### Notes on strain along the line at right angles to a shortest lattice vector under uniaxial stress and the target mean nearest-neighbour distance of CrClO (single layer)

Target: a mean nearest-neighbour distance of 2.129 Å for CrClO (single layer), within 0.001 Å. To get there, the strain along the line at right angles to a shortest lattice vector under uniaxial stress is changed and each run is calculated in UPET 0.3.1 with PET-OMat-S. Runs can be done only at -1, -0.5, 0, +0.5 and +1 %.

Starting at 0 %, the calculation gives 2.135 Å. So far the value is too high. Known from physics: stretching a crystal usually moves its atoms apart. Next run uses −0.5 % and gives 2.130 Å. Target reached, and the search ends after two runs.